Here the question was which of 9 crystals that contain zinc reaches a minimum direct gap of 1.312 eV, to within 0.100 eV. The candidates were done one after another with PBEsol in GPAW.

Previous calculations provide the mean nearest-neighbour distance of all candidates, as follows:

```json
[
  {"candidate": "ZnSn2F6", "structure": "Immm", "mean nearest-neighbour distance (Å)": 2.13},
  {"candidate": "Zn3CdTe4", "structure": "Cm", "mean nearest-neighbour distance (Å)": 2.64},
  {"candidate": "HfZnO3", "structure": "R-3", "mean nearest-neighbour distance (Å)": 2.04},
  {"candidate": "ZnGeO2", "structure": "Cmc2_1", "mean nearest-neighbour distance (Å)": 1.91},
  {"candidate": "MgZnSe2", "structure": "R-3m", "mean nearest-neighbour distance (Å)": 2.66},
  {"candidate": "MgZnSe2", "structure": "I-42d", "mean nearest-neighbour distance (Å)": 2.48},
  {"candidate": "NaVZnO4", "structure": "Cmcm", "mean nearest-neighbour distance (Å)": 1.82},
  {"candidate": "Zn2HgS3", "structure": "I2_12_12_1", "mean nearest-neighbour distance (Å)": 2.39},
  {"candidate": "MgZnO2", "structure": "P6_3mc", "mean nearest-neighbour distance (Å)": 1.97}
]
```

For crystals that contain zinc, earlier results suggest a trend: the mean nearest-neighbour distance and the minimum direct gap tend to move in opposite directions, so those with a larger mean nearest-neighbour distance mostly have a smaller minimum direct gap. This guides which one to pick.

1. The first candidate is HfZnO3, and its minimum direct gap comes out at 4.180 eV.
2. This is more than the target, which points toward a larger mean nearest-neighbour distance. MgZnSe2 (R-3m), with 2.66 Å, gives 0.633 eV.
3. Drawing a straight line through the last two points, the target should lie near a mean nearest-neighbour distance of 2.54 Å. The closest remaining candidate is MgZnSe2 (I-42d) at 2.48 Å, which gives 1.880 eV.
4. The last two results, joined by a straight line, reach the target at a mean nearest-neighbour distance near 2.56 Å. Zn3CdTe4 is the nearest remaining candidate, at 2.64 Å, and comes out at 0.996 eV.

So the search ends here with no hit. It is worth seeing how that conclusion is reached. The results and the guiding rule together say the wanted crystal should have a mean nearest-neighbour distance between 2.48 Å and 2.64 Å, and when I checked the candidates we had not run yet, none of them fell between those values. The closest result was Zn3CdTe4's, at 0.996 eV.